# Screening of crystals of space group I4/mmm for a target density

The search covers 14 crystals of space group I4/mmm, with the aim of finding a density of 5.2 g/cm³ (tolerance 0.3 g/cm³). Candidates were calculated one after another with SevenNet-0 in SevenNet.

For all candidates, the mean atomic mass is already known and is given in the following table.

| candidate | mean atomic mass (u) |
|---|---|
| Ba3Sc2O5F2 | 52 |
| MnBe12 | 13 |
| Au2Pd | 167 |
| Nb2S5 | 49 |
| HgPb2F6 | 81 |
| Nd2CoO4 | 59 |
| Ba4ZrHfTi2O12 | 55 |
| Sr2CaMgF8 | 33 |
| Ba2NbO4 | 62 |
| Pd8Mo | 105 |
| La2CuS4 | 67 |
| Li5Br4F | 37 |
| CaNi2As2 | 61 |
| Zr3Hf2N5 | 70 |

For crystals of space group I4/mmm, earlier results indicate that the density tends to be higher when the mean atomic mass is higher. This was used to select the next candidate. The search starts with Ba2NbO4, which gives 6.1 g/cm³. To lower the result, a candidate with a lower mean atomic mass was selected: Ba3Sc2O5F2, with 52 u. It gives 5.2 g/cm³. This crystal is the one sought, and the search ends after two runs.